Finding the biaxial strain in the (100) plane at which LiLaVAs2 (Pmmm) has the required mean nearest-neighbour distance

At which biaxial strain in the (100) plane does the mean nearest-neighbour distance of LiLaVAs2 (Pmmm) reach 2.7136 Å, within 0.0010 Å? This is answered with PET-OMat-S calculations in UPET. Calculations can be carried out only at the following settings: 0, +1.2, +2.4 and +3.6 %.

The first run, at 0 %, gives 2.7053 Å.

So far the result is too low, and stretching a crystal usually moves its atoms apart. This points to +2.4 % as the next setting, which yields 2.7212 Å.

Next, a linear estimate through the last two runs gives about +1.3 %, so the run is made at +1.2 %, the nearest available. It gives 2.7136 Å.

The search is complete, since this value is within the tolerance.